# Selecting from crystals that contain fluorine on the basis of Debye temperature

Which of 10 crystals that contain fluorine has a Debye temperature of 148.89 K, within 10.00 K? To answer this, the Debye temperature is calculated candidate by candidate at the PBE level using Quantum ESPRESSO 7.5. Previously computed values of the volume per atom are collected for all candidates in the following table.

```
candidate                  volume per atom (Å³)
KNiF3 (cubic perovskite)                 13.481
KF (rock salt)                           19.730
CsKGaAgF6 (F-43m)                        17.227
CsSrF3 (cubic perovskite)                22.403
Rb2CaMgF6 (Fm-3m)                        16.005
BePdF6 (R-3)                             10.740
RbF (P6_3/mmc)                           28.452
NaHF2 (R-3m)                             12.588
KYF4 (R-3m)                              16.472
CaLiInF6 (P-31c)                         13.847
```

Among crystals that contain fluorine, previous calculations show that a larger volume per atom generally accompanies a lower Debye temperature. The selection is informed by this correlation.

For the first candidate, NaHF2, the calculated Debye temperature is 332.54 K.

As this exceeds the target, a crystal with a larger volume per atom is chosen next: CsSrF3, with 22.403 Å³, which gives 258.70 K.

With the value too high, a larger volume per atom is sought, and RbF (28.452 Å³) is selected. It returns 150.65 K.

This crystal therefore meets the criterion of 148.89 K, and the search concludes after three runs.